# Finding a crystal with a wanted elastic constant C13 among crystals of space group P-4m2 that contain tellurium

Which of 14 crystals of space group P-4m2 that contain tellurium has an elastic constant C13 of 36.0 GPa, within 1.0 GPa? We calculate the elastic constant C13 for one candidate at a time with Stillinger-Weber in LAMMPS. From earlier calculations, the candidates have these mean nearest-neighbour distances:

| candidate | mean nearest-neighbour distance (Å) |
|---|---|
| Zn6Te3SeS2 | 2.4771 |
| ZnCd2HgTe4 | 2.7464 |
| Zn3CdTe2Se2 | 2.5610 |
| Cd4TeSeS2 | 2.5878 |
| HgCdTe2 | 2.7997 |
| Zn6Te5S | 2.5777 |
| Cd4TeS3 | 2.5706 |
| ZnHg3Te4 | 2.7432 |
| Zn4TeSeS2 | 2.4264 |
| Zn2TeSe | 2.5212 |
| Zn6Te5Se | 2.6003 |
| Cd4Te3Se | 2.7446 |
| Zn6Te4SeS | 2.5374 |
| Hg6Te5S | 2.7379 |

Earlier results on crystals of space group P-4m2 that contain tellurium show mean nearest-neighbour distance and elastic constant C13 moving in opposite directions in most cases. So a larger mean nearest-neighbour distance points to a lower elastic constant C13.

The first candidate is Zn2TeSe. Its elastic constant C13 comes out as 57.5 GPa.

That is too high. So we take a crystal with a larger mean nearest-neighbour distance: ZnHg3Te4, at 2.7432 Å. It gives 36.1 GPa.

That matches the target of 36.0 GPa. The search ends here.